The question here is which of 14 crystals that contain selenium has a band gap of 0.751 eV, to within 0.090 eV. I calculated the band gap of the candidates one after another with PBEsol+D3(BJ), using GPAW 26.7.0. The structures used here had been relaxed with HSE06+D3 in advance. The candidates and their known mean atomic masses are shown in the table below.

\begin{tabular}{lrr}
\hline
candidate & structure & mean atomic mass (u) \\
\hline
HgSe & Pnma & 139.8 \\
Bi3SbTe4Se2 & Pm & 141.7 \\
As2Se3 & C2/m & 77.4 \\
SiSe2 & CdI2 type & 62.0 \\
InSe & P6\_3/mmc & 96.9 \\
InSe & P-6m2 & 96.9 \\
GaSe & P-6m2 & 74.3 \\
H3SeC4 & P2\_1/c & 16.3 \\
InSe & R-3m & 96.9 \\
AlIn3Se4 & Cm & 85.9 \\
AlIn3Se4 & P1 & 85.9 \\
In8Se5S3 & Cm & 88.1 \\
Se2C & Pbcn & 56.7 \\
In2TeSe & P-3m1 & 109.1 \\
\hline
\end{tabular}

The choice of candidates was guided by earlier results for crystals that contain selenium, in which a higher mean atomic mass was mostly accompanied by a smaller band gap.

1. The first candidate was In2TeSe, for which I obtained a band gap of 0.191 eV.
2. Since the result is below the target, the next candidate was AlIn3Se4 (Cm), with a lower mean atomic mass of 85.9 u. This gave 0.693 eV.

This matches the target of 0.751 eV within the tolerance, so the search ended here after two runs.